Using vdW-DF2 in SIESTA, we look for the biaxial strain in the (001) plane that brings the minimum direct gap of AlGaO3 (C2/m) to 3.79 eV, within 0.04 eV. The structures used here come from an earlier relaxation with PBEsol, not with the method of the present calculations. The set of allowed settings is limited to -3, -2, -1 and 0 %.

The search begins with a run at 0 %, which gives 3.67 eV.

The first run used a setting at one end of the range, and its value came out too low. Only settings on one side remain, so the next run uses −1 %. It gives 3.87 eV.

No available setting meets the tolerance. The neighbouring settings −1 % and 0 % give results on either side of 3.79 eV, and of these −1 % comes closest with 3.87 eV. Interpolating linearly between them, the target would be reached at about −0.6 %.